Finding the biaxial strain in the (0001) plane that gives W3MoSe4S4 (P3m1) a target minimum direct gap

The aim of this search is to find the biaxial strain in the (0001) plane at which the minimum direct gap of W3MoSe4S4 (P3m1) reaches 1.14 eV, within 0.02 eV. Each run is a PBE+D3(BJ) calculation in GPAW. No run can be made at settings other than -3, -2, -1 and 0 %.

The first run, at 0 %, gives 0.98 eV.

Because the first run was made at an extreme setting and came out too low, every remaining choice lies on one side of it. The workflow therefore moves to -2 %, and this run returns 1.31 eV.

A linear estimate from the last two results places the target near -1.0 %. The next run is therefore at -1 %, the closest setting available, and it gives 1.14 eV.

This value matches 1.14 eV within the tolerance, which ends the search.

Here is the complete set of runs from this workflow, arranged by the order of execution.

```
strain (%)	minimum direct gap (eV)
0	0.98
-2	1.31
-1	1.14
```